Search among crystals that contain manganese for a prescribed formation energy

The search concerns which of 13 crystals that contain manganese has a formation energy of -3.0102 eV/atom to within 0.1000 eV/atom. Candidates are evaluated one by one using PBEsol in the unnamed plane-wave code.

The mean atomic mass of each candidate, known beforehand, is listed below.

```
candidate     structure  mean atomic mass (u)
Mn4Fe7RhSi4       P-43m                  51.6
MnFe2Ni5           C222                  57.5
Mn2Co3Ni3         P-4m2                  57.8
Sr2VMnO6         P4/mmm                  37.7
Ti2MnPbO6        P4/mmm                  45.4
CaMnF6            Fm-3m                  26.1
Mn6AlNiC2        P4/mmm                  43.9
MnRhSb6            C2/m                 111.1
SrMnTeO6           P312                  40.7
Mn2Fe2Ni7Pt5         P2                 100.5
NbMnSi2            P2_1                  51.0
Mn3Ge2Sn         P6/mmm                  71.5
MnFe2Ni5Pd4        Pmm2                  73.8
```

Among crystals that contain manganese, a higher formation energy has mostly been found together with a higher mean atomic mass in earlier work. The selection is guided accordingly. For Mn2Co3Ni3, chosen as the starting candidate, the formation energy is found to be 0.0002 eV/atom. The result lies above the target, and the next candidate is therefore Sr2VMnO6, whose mean atomic mass is lower at 37.7 u. A value of -2.6343 eV/atom is obtained. A lower mean atomic mass is sought next because the value is too high, and CaMnF6, with a mean atomic mass of 26.1 u, gives -2.9808 eV/atom. The target of -3.0102 eV/atom is thus met by this crystal, and no further candidates were examined.